Among 9 crystals of three elements, one with an effective electron mass of 0.130 mₑ within 0.007 mₑ is sought. Each candidate is calculated separately using r2SCAN+D4 in the unnamed plane-wave code.

Earlier calculations provide the minimum direct gap for all candidates, as listed below.

\begin{tabular}{lr}
\hline
candidate & minimum direct gap (eV) \\
\hline
GaInS2 (P6\_3mc) & 1.51 \\
Ga2In5P7 (R3m) & 1.00 \\
Bi4SeS5 (Pm) & 0.96 \\
Al5As2P3 (R3m) & 2.74 \\
GaInSe2 (P6\_3mc) & 0.96 \\
In2SeS (P-6m2) & 0.99 \\
In3AsP2 (I-4m2) & 0.74 \\
CsS2O6 (R-3m) & 1.26 \\
AlAuS2 (P6\_3/mmc) & 2.20 \\
\hline
\end{tabular}

The choice was guided by earlier results for crystals of three elements, in which a larger minimum direct gap mostly comes with a larger effective electron mass.

Starting with In3AsP2, the calculated effective electron mass is 0.053 mₑ. Too low a value calls for a larger minimum direct gap. The next candidate, CsS2O6 with 1.26 eV, gives 0.275 mₑ. Since the value is too high, the next candidate should have a smaller minimum direct gap. GaInSe2 (0.96 eV) is chosen and gives 0.131 mₑ. This is the crystal being searched for, and the search ends after three runs.